Finding the right biaxial strain in the (0001) plane for a target volume per atom of Cs4TaBiCl12 (R-3m)

Using PBE in the unnamed code, we search for the biaxial strain in the (0001) plane that gives Cs4TaBiCl12 (R-3m) a volume per atom of 37.833 Å³, within a tolerance of 0.040 Å³. In this set of calculations, runs are possible at -1, -0.5, 0, +0.5 and +1 % and nowhere in between.

Our first calculation is at -1 %, and it gives 36.971 Å³. The current value is too low. From physics, stretching a crystal usually gives it more volume, so the search moves on to 0 %. The result is 37.391 Å³. A straight line through the last two runs reaches the target at about +1.05 %. The nearest available setting is +1 %, and it gives 37.817 Å³. That is within the tolerance, so the search ends here after three runs.